Searching crystals of space group C2/m that contain oxygen for a wanted maximum atomic spin moment

The task: find, among 16 crystals of space group C2/m that contain oxygen, one with a maximum atomic spin moment of 1.1 μB, to within 0.1 μB. Each candidate is calculated separately with PBE in Quantum ESPRESSO.

Each candidate's mean nearest-neighbour distance has been calculated before. The values are listed below.

```
candidate,mean nearest-neighbour distance (Å)
Mn3CrO8,1.889
Fe3P2O10,1.656
Mn2P2O7,1.654
CdCo2O3,2.121
Ti3VO8,1.941
Cu2SeO5,1.774
Mn3WO8,1.914
Sr2ZrRuO6,2.123
MnFeS2O8,1.589
V2Mn2O7,1.801
Li3Ti2SbO6,2.062
HfV2IrO8,1.941
Mn4ZnO8,1.945
Sr2HfRuO6,2.122
NaLiNi2O4,1.984
FeH4Cl2O2,1.383
```

Earlier results for crystals of space group C2/m that contain oxygen show that a larger mean nearest-neighbour distance mostly goes with a smaller maximum atomic spin moment. This guides the choice.

First candidate: Mn3WO8. Result: 3.0 μB.

This is too high. So the next crystal should have a larger mean nearest-neighbour distance. We take Sr2HfRuO6, with mean nearest-neighbour distance 2.122 Å. It gives 1.1 μB.

That matches the target. The search stops here.